Here 12 crystals that contain phosphorus are searched for a minimum optical phonon frequency of 68.09 cm⁻¹, within 5.00 cm⁻¹, with one candidate at a time calculated by PET-OMat-S in UPET.

The table below summarises the bulk modulus of the candidates, known from earlier calculations.

```
candidate	bulk modulus (GPa)
GaIn4Sb2P3 (Imm2)	49.41
NiAgPI (R3m)	59.98
AlBSbP (Pmm2)	79.38
Ca3Ag3AsP2 (P-6)	63.64
GaIn5P6 (P31m)	60.04
Al2In3Sb3P2 (Imm2)	49.09
InTlAsP (Pmm2)	46.11
MnFeP2 (Pmn2_1)	177.36
Zn2SiSnP4 (I-4)	72.64
LiRuP (P-62m)	134.79
Cr2BiPO6 (R3)	96.05
Nb3AsP2 (Fdd2)	176.02
```

Among crystals that contain phosphorus, a higher bulk modulus has mostly gone with a higher minimum optical phonon frequency in earlier results, and this guides the search.

For LiRuP, the first candidate, the result is 160.02 cm⁻¹.

Next, because the value is too high, comes GaIn4Sb2P3, whose bulk modulus of 49.41 GPa is lower. Its result is 34.24 cm⁻¹.

A straight line through the last two results puts the target at a bulk modulus of about 72.39 GPa. Of those left, Zn2SiSnP4 comes nearest (72.64 GPa), and it gives 94.99 cm⁻¹.

On a straight line through the two latest results, the target lies near a bulk modulus of 62.35 GPa. Among the remaining candidates, Ca3Ag3AsP2 (63.64 GPa) is closest and yields 67.26 cm⁻¹.

The crystal thus meets the target within the tolerance, and the search ended.